The question is at which biaxial strain in the (0001) plane the density of V3BiSb (R-3m) comes to 8.789 g/cm³, within 0.008 g/cm³. It was answered by calculations with r2SCAN using VASP 6.6.1. Results can be obtained at -0.5, 0, +0.5 and +1 %, and at no other settings.

Initially, a value of 8.738 g/cm³ was obtained at +0.5 %. Because stretching a crystal usually lowers its density, a value that is too low indicates on which side the next setting should lie. Accordingly, 0 % was tried, with a result of 8.793 g/cm³.

This result is within the tolerance, so the search was concluded. Between the runs, exactly 8.789 g/cm³ is reached by interpolation at about +0.036 %.